Among 12 crystals of space group P3m1, we look for one whose transverse speed of sound is 2.268 km/s, allowing 0.090 km/s. Each candidate's transverse speed of sound is calculated in turn using PET-OMat-S in UPET.

The following table gives the mean nearest-neighbour distance of every candidate, as found in earlier calculations.

```
candidate	mean nearest-neighbour distance (Å)
YScGaN3	2.26
Co2Ni6Si3Ge	2.33
NiCuAg	2.56
NiPtIr2	2.63
Al3BSbP3	2.32
In2Pd2Bi	2.80
Ni2AuPtSi2	2.34
AlFeAsN	2.05
In8Sb3As4N	2.64
Al3CoNiRu	2.50
ZrTiVN3	2.15
B6Sb5As	2.23
```

Within crystals of space group P3m1, those with a larger mean nearest-neighbour distance have in earlier results mostly shown a lower transverse speed of sound, so the mean nearest-neighbour distance serves as a guide when choosing among the candidates.

Beginning with B6Sb5As, we find a transverse speed of sound of 3.791 km/s. That is too high, so the next candidate should have a larger mean nearest-neighbour distance: NiCuAg, with 2.56 Å, which gives 2.275 km/s. The search is thus finished after two runs, since this crystal is the one we set out to find.